The question is at which strain along [100] under uniaxial stress the density of YScAl2N4 (Pmm2) comes to 4.857 g/cm³, within 0.007 g/cm³. It was answered by calculations with PBEsol using SIESTA. The settings available for the runs are limited to -4.5, -3, -1.5 and 0 %.

At −3 %, the first calculation yielded 4.811 g/cm³. The result up to this point was too low. This, together with the fact that stretching a crystal usually lowers its density, led to −4.5 % being calculated next, and 4.859 g/cm³ was obtained. This lies within the tolerance, and the search was ended after two runs.